**Screening crystals that contain mercury for a chosen value of formation energy**

We search 10 crystals that contain mercury for a formation energy of -0.21 eV/atom, within 0.02 eV/atom, calculating one candidate at a time with PBEsol in GPAW. The table below gives the mean atomic mass of each candidate, which is already known.

| candidate | mean atomic mass (u) |
|---|---|
| CdHg2Te3 (Cm) | 149 |
| CaHgBi (half-Heusler) | 150 |
| Mg2ZnHgTe3Se (Pm) | 97 |
| Cu4Hg2GeSnSe8 (Amm2) | 92 |
| K2HgO2 (I4/mmm) | 62 |
| Hg3Te2S (P3m1) | 148 |
| Hg2Sn2Te3S (Pmmm) | 132 |
| Li4HgRh2Pb (R3m) | 80 |
| Hg4Te3Se (P-4m2) | 158 |
| Zn3Be2HgS6 (P3m1) | 51 |

To decide which candidate to try, we rely on earlier results for crystals that contain mercury, in which those with a higher mean atomic mass mostly also have a higher formation energy.

Beginning with Zn3Be2HgS6, we find a formation energy of -0.75 eV/atom. Since the result is below the target, we turn to a crystal with a higher mean atomic mass, namely Hg2Sn2Te3S (132 u). It gives -0.21 eV/atom. This crystal satisfies the target of -0.21 eV/atom, which ends the search.